We want to find the pressure that brings the density of Zr2CS (P6_3/mmc) to 6.18 g/cm³, give or take 0.01 g/cm³, using SCAN in VASP. Runs can be done at 0, 2.5, 5 and 7.5 GPa, but not at any setting in between or beyond.

We start at 0 GPa and get 6.09 g/cm³. The value we have is too low, and we know that pressure raises the density. That points us to 2.5 GPa. This run gives 6.17 g/cm³. That falls close enough to 6.18 g/cm³, and the search is done.